We want to find the biaxial strain in the (001) plane at which GaP (zinc blende) attains an in-plane stress of 2.174 GPa, to within 0.300 GPa. This is done with a series of calculations using PBEsol in VASP. The settings available for the runs are limited to -2.4, -1.2, +1.2 and +2.4 %.

A first calculation at -2.4 % returns -3.695 GPa. The result up to this point is too low. It is known that more stretching needs more tensile stress, so the setting has to be shifted accordingly, and with +1.2 % the calculation gives 1.632 GPa. Moving further in the same direction, to +2.4 %, follows from the last step having come up short. The result there is 3.134 GPa. The search ends without a suitable setting. The results for the neighbouring settings +1.2 % and +2.4 % lie on either side of the target of 2.174 GPa, but neither falls within the tolerance. The closer of the two is +1.2 %, with 1.632 GPa, and a straight line between the two results would reach the target at about +1.6 %.